Calculations with PBE in VASP are used to determine the biaxial strain in the (0001) plane at which the volume per atom of Y2Sc3N5 (R-3m) equals 12.235 Å³, within 0.040 Å³. Calculations can be carried out at the following settings only: -4.5, -3, -1.5 and 0 %.

A starting value of 12.503 Å³ is obtained at -1.5 %.

It is known that stretching a crystal usually gives it more volume. With the current value too high, the setting is therefore moved to -4.5 %, and 11.917 Å³ is obtained.

The linear estimate from the last two runs is about -2.9 %. Since -3 % is the nearest available setting, it is chosen, and it gives 12.209 Å³.

The target of 12.235 Å³ is thus met within the tolerance, and the search is complete after three runs.